**Matching a required shear modulus within crystals of space group Pm that contain nitrogen**

The search covers 10 crystals of space group Pm that contain nitrogen. Shear modulus is calculated successively with PET-MAD-S 1.6 in UPET 0.3.1 until a value within 4.00 GPa of 97.78 GPa is found. The table lists the formation energy of every candidate, taken from earlier calculations.

```
candidate   formation energy (eV/atom)
Al3InAs2N2                       -0.55
Nb3Ga3N8                         -0.76
Cu2SeC2SN2                        0.15
ZrSn2N4                          -0.41
SiGeSnN4                         -0.32
In4SbAs2N                        -0.13
Al6GaInN8                        -1.30
Al2Ga3InN6                       -0.86
Ge2SnN4                           0.02
Li2SeC2SN2                       -0.41
```

Among crystals of space group Pm that contain nitrogen, a higher formation energy has mostly gone with a lower shear modulus in earlier results, and the search uses this. For Nb3Ga3N8, the first candidate, the calculation gives 50.71 GPa. Too low. Next candidate with a lower formation energy: Al6GaInN8 (-1.30 eV/atom), result 112.73 GPa. Above target. A candidate with a higher formation energy is taken: Al2Ga3InN6, formation energy = -0.86 eV/atom, giving 105.02 GPa. The search ended without a match. Based on the results so far and the rule that guided the search, the wanted crystal should have a formation energy between -0.86 eV/atom and -0.76 eV/atom. None of the untried candidates lies in that range. The closest result was that of Al2Ga3InN6, at 105.02 GPa.